Finding the biaxial strain in the (0001) plane at which AlGe2SbSe5 (P3m1) reaches a target density

The goal is a density of 5.350 g/cm³ for AlGe2SbSe5 (P3m1), within 0.010 g/cm³, by adjusting the biaxial strain in the (0001) plane. The runs below were done with rev-vdW-DF2 in VASP. Runs can be set up at -1.6, -0.8, 0, +0.8 and +1.6 %, but not at any setting other than these.

I started at 0 %, which gives 5.439 g/cm³. Here it helps to recall that stretching a crystal usually lowers its density. The value is currently too high, so the next run uses +0.8 % and gives 5.391 g/cm³.

A linear estimate based on the last two runs suggests +1.48 %. The closest setting is +1.6 %, and the calculation there gives 5.347 g/cm³. That counts as a match for the target, and the search is finished after three runs.